Finding the biaxial strain in the (001) plane that gives Si7C (P-43m) a chosen volume per atom

For Si7C (P-43m), the task is to find the biaxial strain in the (001) plane at which the volume per atom equals 16.44 Å³ to within 0.07 Å³. The runs below are r2SCAN calculations done in VASP 6.6.1. The set of allowed settings is limited to -4.5, -3, -1.5 and 0 %.

A first calculation at -3 % yields 16.60 Å³. At this point the value is too high. It is known that stretching a crystal usually gives it more volume, so the search moves to -4.5 %. The result there is 16.27 Å³. Neither -4.5 % nor -3 % gives a result within the tolerance, although 16.44 Å³ lies between their results and no setting exists between them. Of the two, -3 % is closer, with 16.60 Å³. If we draw a straight line between the two results, it meets the target at about -3.7 %.